Among 10 crystals with the cubic perovskite structure, you look for a minimum direct gap of 3.580 eV, with a tolerance of 0.200 eV. The calculations run one by one in VASP 6.6.1 with HSE06. You start from structures that were already relaxed with PBEsol. The table below lists the mean atomic mass of every candidate, which is already known.

| candidate | mean atomic mass (u) |
|---|---|
| CsCdF3 | 60 |
| KMgH3 | 13 |
| CsSrF3 | 56 |
| HfPbO3 | 87 |
| RbGeI3 | 108 |
| PbGeO3 | 66 |
| KZnF3 | 32 |
| LaScO3 | 46 |
| KCdF3 | 42 |
| LaAlO3 | 43 |

For crystals with the cubic perovskite structure, previous calculations show that mean atomic mass and minimum direct gap mostly move in opposite directions. A higher mean atomic mass thus points to a smaller minimum direct gap, and we choose accordingly.

The first candidate is RbGeI3, and its minimum direct gap comes out as 0.830 eV. The result lies below the target. You move to a lower mean atomic mass and pick HfPbO3 (87 u), which yields 3.516 eV. The value is close enough to 3.580 eV, so this crystal is the answer.